Finding the number of layers that gives MoSe2 (P6_3/mmc) a chosen band gap

We want the number of layers that brings the band gap of MoSe2 (P6_3/mmc) to 1.323 eV, to within 0.030 eV. Calculations with r2SCAN+D3(BJ) in VASP are used to find it. Calculations are available only at the following settings: 1, 2, 3 and 5 layers.

We start at 3 layers and obtain 1.164 eV. That falls short of the target. To learn which way to move, we run a second calculation at 2 layers and obtain 1.337 eV. The result is within the tolerance, which ends the search.